Control of the share of Nb replaced by Ba to set the lattice parameter a of Nb (bcc)

At which share of Nb replaced by Ba does Nb (bcc) attain a lattice parameter a of 3.294 Å (tolerance 0.003 Å)? This is addressed with PET-OMAD-S calculations performed in UPET 0.3.1. Calculations are available only at the following settings: 0, 3.12, 6.25 and 12.5 %.

The first run, at 6.25 %, gives 3.315 Å.
This is above the target. A second run at 12.5 % establishes the direction and gives 3.344 Å.
Taking the last two results as linear gives about 1.7 % for the target. The nearest available setting is 3.12 %, with 3.294 Å.
This lies within the tolerance, and the search ends.